The question here is which pressure brings the volume per atom of Na2YAuCl6 (Fm-3m) to 28.5 Å³ within 0.2 Å³. It is answered with PBE calculations in ABINIT. The choice is limited to 0, 2, 4 and 6 GPa, because runs were possible only at these settings.

At 0 GPa, the first calculation gives 30.2 Å³. Up to this point the value was too high. It is known that pressure lowers the volume per atom, so the search moved to 2 GPa and obtained 28.4 Å³. This meets the target within the tolerance, which ended the search.